# The band gap across crystals that contain mercury: a search for a set value

The aim is to identify, among 17 crystals that contain mercury, a crystal whose band gap is 1.46 eV within 0.08 eV. Candidates are calculated sequentially with PBE0@PBE, using GPAW 26.7.0. The calculations used structures previously relaxed with r2SCAN. The table below gives the known mean atomic mass of every candidate.

| candidate | structure | mean atomic mass (u) |
|---|---|---|
| ZnCd2HgTe4 | P3m1 | 125.1 |
| ZnCd2HgS4 | P3m1 | 77.4 |
| Cd5Hg3SeS7 | P3m1 | 91.7 |
| CsYHgS3 | Cmcm | 86.4 |
| ZnHgS2 | Cm | 82.5 |
| MgCd4HgSe3S3 | Cm | 84.0 |
| Cd2HgTe2S | Imm2 | 118.8 |
| Cd2HgS3 | P3m1 | 86.9 |
| MgZnCd2Hg2Te6 | C2 | 123.4 |
| Ga2HgS4 | I-4 | 66.9 |
| HgF2 | fluorite | 79.5 |
| Ga3InHg2Se8 | C2 | 96.9 |
| MgCdHgS3 | P3m1 | 72.2 |
| MgCdHgTe3 | P3m1 | 120.0 |
| Cs2Y2Hg2Se3S3 | Cm | 98.2 |
| In2HgSe4 | I-4 | 106.6 |
| Mg2ZnCdHg2Te6 | Pmm2 | 116.1 |

Among crystals that contain mercury, a higher mean atomic mass has in earlier results mostly gone with a smaller band gap, and the choice is made accordingly. The search begins with MgCdHgS3, which gives 2.38 eV. This is above the target, so a crystal with a higher mean atomic mass is taken next: Ga3InHg2Se8, with a mean atomic mass of 96.9 u. It gives 2.33 eV. With the value too high, the next choice is Cd2HgTe2S, whose mean atomic mass of 118.8 u is higher. The calculation gives 1.46 eV. The result agrees with the target of 1.46 eV within the tolerance, and this crystal is therefore the one that was sought.